### Picking from crystals of space group I-4m2 by transverse speed of sound

Which of these 11 crystals of space group I-4m2 reaches a transverse speed of sound of 3.23 km/s within 0.20 km/s? Running them in turn with PET-MAD-S 1.6 in UPET 0.3.1.

Mean nearest-neighbour distance of the candidates, from earlier calculations:

| candidate | mean nearest-neighbour distance (Å) |
|---|---|
| LaGa3Ag | 2.69 |
| GaIn2As2P | 2.52 |
| AlB2P3 | 2.06 |
| In3Sb2P | 2.71 |
| In2CuBiSe2 | 2.60 |
| AlB2N3 | 1.65 |
| AlGa4P5 | 2.36 |
| AlB2PN2 | 1.78 |
| AlIn2SbAs2 | 2.60 |
| ZrHfTi2N4 | 2.17 |
| AlB2As3 | 2.17 |

Among crystals of space group I-4m2, earlier results link a larger mean nearest-neighbour distance to a lower transverse speed of sound in most cases. The choice follows this. Started with AlB2As3. Got 4.11 km/s. Too high. Next comes AlGa4P5, whose mean nearest-neighbour distance is larger at 2.36 Å. Its result is 3.59 km/s. Linear estimate: mean nearest-neighbour distance near 2.49 Å. Nearest remaining candidate is GaIn2As2P, at 2.52 Å. Got 2.45 km/s. Search stopped. The results so far and the search rule say the wanted crystal should have a mean nearest-neighbour distance between 2.36 Å and 2.52 Å. No untried candidate falls in that range. Closest result: AlGa4P5, with 3.59 km/s.